The runs below seek the thickness of a film with (010) faces at which TaVO5 (P2_1/m) has a surface energy of 0.583 J/m², within 0.006 J/m². All of them were carried out with PET-MAD-S 1.6 in UPET 0.3.1. The settings available for runs are 3.7, 5.6, 7.5 and 9.4 Å, and each run uses exactly one of them.

The search begins at 5.6 Å, where the result is 0.568 J/m². Because the value falls short of the target and the right direction cannot be told from a single run, a second run is placed at 3.7 Å, with the result 0.562 J/m².

The last change went the wrong way. A run on the other side, at 7.5 Å, returns 0.583 J/m². This meets the target of 0.583 J/m² within the tolerance, and the search stopped after three runs in total.